At which biaxial strain in the (10-10) plane does the minimum direct gap of SiGe (wurtzite) reach 1.630 eV, within 0.006 eV? Calculations with PBE0 in PySCF 2.15.1 should answer this. All structures had been relaxed with PBEsol before these calculations. Keep in mind that runs are restricted to 0, +0.8, +1.6 and +2.4 %.

The search begins at 0 %, with a result of 1.748 eV. Too high on the first run, at the edge of the range. Only one direction is left to search. With +1.6 %, the result is 1.674 eV. Drawing a straight line through the last two results gives roughly +2.55 %. The nearest setting we can use is +2.4 %, and it gives 1.628 eV. This meets the target, and we stop.

The table below lists every run so far, earliest first.

```
strain (%)  minimum direct gap (eV)
0                             1.748
1.6                           1.674
2.4                           1.628
```